The aim of this series is to determine at which biaxial strain in the (010) plane the density of ZrHf2TiO8 (Pm) reaches 7.522 g/cm³, within 0.020 g/cm³. Calculations with SevenNet-0+D3(BJ) in SevenNet 0.13.0 are used to answer this. Only the settings 0, +1.5, +3 and +4.5 % are open to calculation in the present work.

The initial run was made at 0 % and produced 7.669 g/cm³. Because stretching a crystal usually lowers its density, a value that is too high indicates which side of the range to pursue. The run at +1.5 % was chosen on that basis and yields 7.527 g/cm³. The tolerance is met, and the search is accordingly closed.